Which of the crystals that contain ruthenium has the wanted density of states near the Fermi level

The task is to find a crystal with a density of states near the Fermi level of 0.236 states/eV per atom, within 0.030 states/eV per atom, among 12 crystals that contain ruthenium. Calculations run one by one with LAK in VASP 6.6.1. Before these calculations, the geometries were relaxed with PBEsol.

Candidates and their known mean atomic mass:

```json
[
  {"candidate": "TiGaNiRu (P4mm)", "mean atomic mass (u)": 69},
  {"candidate": "NbNiRuSi2 (I-4m2)", "mean atomic mass (u)": 62},
  {"candidate": "CoPtRuSi6 (Imm2)", "mean atomic mass (u)": 58},
  {"candidate": "Al2NiRu (P4/mmm)", "mean atomic mass (u)": 53},
  {"candidate": "BaSrRu2O6 (Imm2)", "mean atomic mass (u)": 52},
  {"candidate": "NiIrRu (I4mm)", "mean atomic mass (u)": 117},
  {"candidate": "Ru2B3 (P6_3/mmc)", "mean atomic mass (u)": 47},
  {"candidate": "CoPdRuSi6 (Imm2)", "mean atomic mass (u)": 48},
  {"candidate": "CuRuMo2 (P4mm)", "mean atomic mass (u)": 89},
  {"candidate": "CoNiRuSi6 (Imm2)", "mean atomic mass (u)": 43},
  {"candidate": "NiRu2Mo (P2/m)", "mean atomic mass (u)": 89},
  {"candidate": "TaRuO4 (Cmmm)", "mean atomic mass (u)": 58}
]
```

Guide for this search: among crystals that contain ruthenium, those with a higher mean atomic mass mostly have a higher density of states near the Fermi level. This comes from earlier results.

Starting candidate: CuRuMo2, with 0.861 states/eV per atom. That is too high. Next comes a crystal with a lower mean atomic mass: CoPdRuSi6, at 48 u. It gives 0.177 states/eV per atom. A straight line through the last two results puts the target at a mean atomic mass of about 52 u. BaSrRu2O6 comes nearest among those left, at 52 u. It gives 0.228 states/eV per atom. This is the crystal the search was for. The search ends.